## Matching a target density among crystals of three elements

Calculations with HSE06 in the unnamed code were made for one candidate after another, to find among 11 crystals of three elements one with a density of 10.51 g/cm³ within 0.20 g/cm³. Each candidate was listed with its mean atomic mass, which was known beforehand.

\begin{tabular}{lr}
\hline
candidate & mean atomic mass (u) \\
\hline
Ca2Ni2O5 (P4/mmm) & 31 \\
CaGeO3 (R-3) & 32 \\
Cu2AgSn (Amm2) & 88 \\
KInSe2 (R-3m) & 78 \\
Cu5Au5Sn2 (P2) & 128 \\
Cr6GeSn (P-6m2) & 63 \\
Y3Mg2Al (P-3m1) & 57 \\
Zn2SeS (P-4m2) & 60 \\
AlAuS2 (P3m1) & 72 \\
SnPb3Te4 (C2/m) & 156 \\
V2FeMo (Heusler) & 63 \\
\hline
\end{tabular}

For crystals of three elements, earlier results showed that the density was mostly higher where the mean atomic mass was higher. The search made use of this. Calculation began with CaGeO3, whose density came out at 4.62 g/cm³. The value lay below the target. Cu2AgSn, with a higher mean atomic mass of 88 u, was calculated next and gave 9.11 g/cm³. The result fell short of the target, and Cu5Au5Sn2, whose mean atomic mass was 128 u, was chosen for its higher mean atomic mass. It gave 13.27 g/cm³. After three runs, the search was closed with no crystal found. The guiding rule and the earlier results placed the mean atomic mass of the wanted crystal between 88 u and 128 u. No candidate left to try lay in this interval. The nearest value obtained was 9.11 g/cm³, for Cu2AgSn.